# Tuning the density of ZnCu (CsCl type) by pressure

We searched for the pressure that brought the density of ZnCu (CsCl type) to 8.930 g/cm³, to within 0.040 g/cm³, using r2SCAN calculations in the unnamed plane-wave code. Only a fixed set of settings was available for the simulations: 0, 4, 8 and 12 GPa.

Starting at 0 GPa, the calculation returned 8.598 g/cm³. With the current value too low, the search drew on a basic fact: pressure raises the density. Following it, the next run was made at 8 GPa and gave 9.062 g/cm³. A straight line through the last two runs reached the target at about 5.7 GPa. The nearest available setting was 4 GPa, which gave 8.841 g/cm³. The search ended without a match. Between 4 GPa and 8 GPa, adjacent in the list of settings, the result passed through 8.930 g/cm³, but neither run was close enough. The nearer result belonged to 4 GPa, at 8.841 g/cm³. Drawing a straight line between the two suggested the target would be reached at roughly 5.6 GPa.